Using LDA in ABINIT 10.8.3, we went through 8 crystals of three elements one candidate at a time, looking for one with a minimum direct gap of 1.826 eV, within 0.030 eV. The following table collects the mean nearest-neighbour distance for each candidate, as obtained in earlier calculations.

<table>
<tr><th>candidate</th><th>structure</th><th>mean nearest-neighbour distance (Å)</th></tr>
<tr><td>ZrSeS</td><td>P3m1</td><td>2.573</td></tr>
<tr><td>In3AsP2</td><td>P3m1</td><td>2.534</td></tr>
<tr><td>ZrGeO3</td><td>cubic perovskite</td><td>2.197</td></tr>
<tr><td>TaTlPt</td><td>half-Heusler</td><td>2.681</td></tr>
<tr><td>Mg3AsN</td><td>Pm-3m</td><td>2.252</td></tr>
<tr><td>CaSnO3</td><td>P4mm</td><td>2.076</td></tr>
<tr><td>Mg2FeH6</td><td>Fm-3m</td><td>1.690</td></tr>
<tr><td>NbAlO4</td><td>Cmmm</td><td>1.919</td></tr>
</table>

We are guided by earlier results for crystals of three elements, in which a larger mean nearest-neighbour distance mostly came with a smaller minimum direct gap. Calculating ZrSeS first, we find a minimum direct gap of 1.105 eV. To bring the result up, we pick a crystal with a smaller mean nearest-neighbour distance, namely ZrGeO3 (2.197 Å), and obtain 1.812 eV. This is within the tolerance of the target value, so this crystal is the one we were looking for, found after two runs.